The aim is to find the strain along [0001] under uniaxial stress at which Al4Ir2Ru2Mo (P3m1) has a volume per atom of 16.39 Å³, to within 0.01 Å³. Each run uses SCAN in VASP. Calculations are available only at -1.5, 0, +1.5 and +3 %.

The search begins at +1.5 %, which gives 16.50 Å³. The current result is too high, and stretching a crystal usually gives it more volume. This points to 0 % as the next setting. The run there gives 16.44 Å³. A linear estimate from the last two results puts the target near -1.3 %. The closest setting available, -1.5 %, gives 16.39 Å³. This meets the tolerance. The search is complete.